# Searching crystals of four elements for a crystal with the minimum direct gap I need

Here 17 crystals of four elements are screened for a minimum direct gap of 2.20 eV, with a tolerance of 0.20 eV, by calculating one candidate after the other with HSE06@PBE in GPAW. Before these calculations, all structures had been relaxed with rev-vdW-DF2. Below are the candidates together with their mean atomic mass, which is known already.

| candidate | structure | mean atomic mass (u) |
|---|---|---|
| GeBiSbTe4 | P2_1/m | 131 |
| WMo3Se4S4 | Pm | 76 |
| GaB3PN3 | Pmm2 | 22 |
| AgBiSCl2 | Cmcm | 84 |
| NbReW2S8 | Pmm2 | 75 |
| CdMoTeO6 | P-42_1m | 48 |
| HgPbSeS | P3m1 | 130 |
| WMoSe3S | P3m1 | 91 |
| CdPbSeS | P6_3mc | 108 |
| BaSn2PbF8 | C2/m | 61 |
| GaGe2BiS5 | P3m1 | 65 |
| Ga4TeSe2S | Cm | 75 |
| ZnGe2Sn3O6 | P4mm | 55 |
| TaAlPb2O6 | P4/mmm | 72 |
| ZnCdGe2O4 | Cm | 48 |
| Pb8Te2Se3S3 | Pm | 140 |
| Ag2PbBiI | P3m1 | 152 |

In earlier results for crystals of four elements, those with a higher mean atomic mass have mostly had a smaller minimum direct gap, and this guides the choice here.

The search begins with GeBiSbTe4, for which the minimum direct gap is 0.67 eV. The value falls short, so the next choice is AgBiSCl2, whose mean atomic mass of 84 u is lower. Its result is 2.18 eV. This is the one we were after, which ends the search after two runs.